Mean nearest-neighbour distance of GeSb (NiAs type) as a function of share of Ge replaced by Sn

This run series determines the share of Ge replaced by Sn at which the mean nearest-neighbour distance of GeSb (NiAs type) reaches 3.112 Å, within 0.009 Å. Each run is a PBE calculation in VASP 6.6.1. Runs are possible only at the following settings: 0, 25, 50, 75 and 100 %.

The starting setting is 0 %. The calculated value there is 2.926 Å. With 50 %, the second run gives 2.978 Å. It is chosen because the first run, made at the end of the range, gave a value that is too low. Only one side of the range was left to search. The last step fell short. The search continues past it, at 75 %. The calculation gives 3.045 Å. The direction was right, but the step was too small. A run at 100 %, further along, follows. The result is 3.112 Å. The target of 3.112 Å is reached within the tolerance. The search stops after four runs.